Which of 12 crystals of space group P31m has an effective electron mass of 0.05 mₑ, within 0.01 mₑ? The effective electron mass is calculated with PBE in the unnamed plane-wave code, one candidate at a time.

Earlier calculations provide the band gap of all candidates. They are listed here.

| candidate | band gap (eV) |
|---|---|
| Mg6Te2SeS3 | 2.0 |
| Cd6TeSe2S3 | 0.5 |
| Al6AsP5 | 1.9 |
| NaLi2Cu3Cl6 | 1.3 |
| GaIn5P6 | 0.6 |
| Na2LiCu3Cl6 | 1.1 |
| Ga5InAs3P3 | 0.4 |
| Mg2Zn3CdO6 | 1.2 |
| GaB5P6 | 1.0 |
| Al5GaN6 | 3.6 |
| MgZn3Cd2Se3S3 | 1.0 |
| Cd6Te2SeS3 | 0.3 |

For crystals of space group P31m, earlier results link the band gap to the effective electron mass: where the band gap is larger, the effective electron mass is mostly larger. The choice of candidates follows this.

First, Al5GaN6 is calculated: 0.28 mₑ.

Since the value is above the target, Al6AsP5 is chosen for its smaller band gap of 1.9 eV. Its result is 0.33 mₑ.

The result for Al6AsP5 moved away from the target, against the rule of thumb. So the band gap is not all that counts, and the search goes on. Since the value is above the target, Ga5InAs3P3 is chosen for its smaller band gap of 0.4 eV. Its result is 0.05 mₑ.

The crystal matches the target of 0.05 mₑ. The search ends after three runs.